A target band gap among crystals of space group R32 that contain oxygen

Candidates: 14 crystals of space group R32 that contain oxygen. Target band gap: 0.9 eV, within 0.1 eV. Method: optB88-vdW in SIESTA, one candidate at a time. Earlier calculations give the mean nearest-neighbour distance of each candidate:

| candidate | mean nearest-neighbour distance (Å) |
|---|---|
| LaScAl2O6 | 1.98 |
| ScAlO3 | 1.97 |
| SrHfAl2O6 | 1.97 |
| BaAl2B2O7 | 1.58 |
| YAlO3 | 2.03 |
| LaAl2BiO6 | 2.04 |
| Y2TiPbO6 | 2.05 |
| LuAlO3 | 2.02 |
| Y2SnPbO6 | 2.14 |
| LaLuAl2O6 | 2.00 |
| SrAl2SnO6 | 1.99 |
| BaSc2B2O7 | 1.63 |
| SrZrAl2O6 | 1.98 |
| Y2ZrPbO6 | 2.13 |

For crystals of space group R32 that contain oxygen, mean nearest-neighbour distance and band gap tend to move in opposite directions. Earlier results show a larger mean nearest-neighbour distance mostly paired with a smaller band gap. This steers the choice.

The first candidate is Y2TiPbO6. Its band gap comes out at 1.4 eV.

Too high. Y2ZrPbO6, with a larger mean nearest-neighbour distance of 2.13 Å, comes next. It yields 2.0 eV.

Y2ZrPbO6 breaks the rule of thumb. Its result lies further from the target. So the mean nearest-neighbour distance is not all that counts. Since the result lies above the target, the next candidate should have a larger mean nearest-neighbour distance. The choice is Y2SnPbO6 (2.14 Å), giving 0.9 eV.

This crystal fits the requirement. No further candidates are needed.